Using PET-MAD-S 1.6 in UPET, I searched for the thickness of a film with (11-20) faces at which the calculated mean nearest-neighbour distance of AlInSbAs (P3m1) equals 2.530 Å to within 0.001 Å. Calculations can be carried out only at the following settings: 6.6, 10.9, 15.3 and 19.7 Å.

The initial calculation at 15.3 Å resulted in 2.542 Å. The result is too high, but one point cannot show the direction of change, so I added a run at 19.7 Å. This gave 2.545 Å. The last step moved the wrong way, so I next tried 6.6 Å, on the other side, which gave 2.530 Å. This lies within the tolerance around the target of 2.530 Å, so I ended the search after three runs.